## Which shear strain between [100] and [010] gives FePt (Imm2) the mean nearest-neighbour distance we want?

The goal is to find the shear strain between [100] and [010] that brings the mean nearest-neighbour distance of FePt (Imm2) to 2.6556 Å, with a tolerance of 0.0010 Å. Each run is a MACE-MPA-0 calculation in MACE. Keep in mind that runs exist for 0, +1.8, +3.6 and +5.4 % only.

Starting at 0 %, we obtain 2.6662 Å. Our first run sat at the end of the range of settings, and its value came out too high. Only settings on one side remain, so we try +3.6 % next, which gives 2.6562 Å. That is close enough: +3.6 % gives 2.6562 Å, within the tolerance. The search is finished after two runs.